# Screening crystals that contain nickel by volume per atom

Our target is a volume per atom of 9.006 Å³, with a tolerance of 0.300 Å³, somewhere among 13 crystals that contain nickel. We calculate the candidates one by one with PBE in VASP.

Each candidate's mean atomic mass is known in advance. The values are:

| candidate | structure | mean atomic mass (u) |
|---|---|---|
| La3Ni8Si6 | Fmmm | 62 |
| MnFeCoNi | P2/m | 57 |
| Al3CoNi2 | Cmmm | 43 |
| AlNi | P2_13 | 43 |
| FeCo2NiB2 | Cm | 42 |
| NiCu2Ag3Sn2 | Pm | 93 |
| CrFeNi3Pt3 | P-4m2 | 109 |
| NiPdGe2 | Pmc2_1 | 78 |
| Lu3Ni2Ge3 | Cmcm | 108 |
| Sc6Ga8Tl8Ni7 | Fm-3m | 99 |
| Al3NiPtRh | P4mm | 73 |
| NdTbNi2C8 | I4/mmm | 43 |
| NiRu3Si8 | Pm-3m | 49 |

To choose the next candidate, the workflow relies on earlier results for crystals that contain nickel: in these, a higher mean atomic mass mostly comes with a larger volume per atom. We start with Al3CoNi2, which gives 11.953 Å³. Too high, so we choose a lower mean atomic mass. The next candidate is FeCo2NiB2 (42 u), which gives 8.812 Å³. This is the crystal the search was looking for.